Search over 12 films that contain hafnium for a density of states near the Fermi level of 1.14 states/eV per atom, within 0.04 states/eV per atom. One PBE calculation per candidate, run in GPAW 26.7.0. The table lists the mean nearest-neighbour distance of each candidate, taken from earlier calculations.

| candidate | crystal structure | film | mean nearest-neighbour distance (Å) |
|---|---|---|---|
| Hf5Ta2Nb3C10(11-20) | – | 8 Å, Ta at the surface | 2.1780 |
| Hf2NiRu(110) | Heusler | 4.5 Å | 2.5987 |
| HfVGe(001) | I4/mmm | 7.2 Å | 2.6538 |
| Hf3WO8(010) | Cmmm | 3.5 Å | 2.0030 |
| HfSi2(100) | Fddd | 6.3 Å | 2.5690 |
| HfN(001) | rock salt | 13.6 Å | 2.2225 |
| SrSc2HfGe2(100) | I4mm | 6.3 Å | 2.8770 |
| HfTaNbC3(110) | I4mm | 9.1 Å | 2.1712 |
| HfCo2Si2(100) | I4/mmm | 7.5 Å | 2.3442 |
| ZrHfZn2(110) | P4mm | 6.5 Å | 2.7765 |
| HfTi2NbSi4(010) | – | 10 Å, Nb at the surface | 2.5059 |
| HfNbCN(110) | P4/mmm | 9.0 Å | 2.1655 |

Among films that contain hafnium, a larger mean nearest-neighbour distance has mostly gone with a higher density of states near the Fermi level in earlier results. The search uses this to pick candidates.

The search starts at Hf5Ta2Nb3C10(11-20), which gives a density of states near the Fermi level of 0.30 states/eV per atom. To bring the value up, SrSc2HfGe2(100) is chosen for its larger mean nearest-neighbour distance (2.8770 Å). Result: 1.19 states/eV per atom. A straight line through the last two results puts the target at a mean nearest-neighbour distance of about 2.8377 Å. Nearest remaining: ZrHfZn2(110) (2.7765 Å), which gives 1.15 states/eV per atom. This crystal is the one that was looked for, and the search ends.